### Target density of Ta (bcc) and the corresponding pressure

The question is at which pressure the density of Ta (bcc) comes to 17.88 g/cm³, within 0.09 g/cm³. It was answered by calculations with PBEsol using the unnamed code. Only the values -2, -1, 0, 0.9, 2.1, 4.5, 9, 15, 22.5 and 30 GPa can be sampled in the calculations.

At 0 GPa, the first calculation yielded 17.00 g/cm³. Because pressure raises the density, a value that is too low indicates on which side the next setting should lie. Accordingly, 9 GPa was tried, with a result of 17.69 g/cm³. The direction proved correct but the step too small, and a further run at 15 GPa gave 18.12 g/cm³. The search was concluded without success. Neighbouring settings 9 GPa and 15 GPa give results on either side of 17.88 g/cm³, but outside the tolerance. A linear estimate puts the target at roughly 11.65 GPa, while the best available result is 17.69 g/cm³, for 9 GPa.